For Pb (fcc), the question is which pressure yields a volume per atom of 28.8 Å³ within 0.1 Å³. Calculations with PBEsol, carried out in Quantum ESPRESSO 7.5, provide the answer. It should be kept in mind that the calculations were restricted to 0, 1, 2 and 4 GPa.

We begin at 0 GPa, where the calculation yields 30.0 Å³. The current value is too high, and the physics offers a clear guide here: pressure lowers the volume per atom. Following this, the search turns to 1 GPa, where the value is 29.4 Å³.

A linear estimate from the last two results places the target near 2.0 GPa. We therefore run at 2 GPa, the closest available setting, and obtain 28.8 Å³. With the result now inside the tolerance, the search ends. It required three runs in all.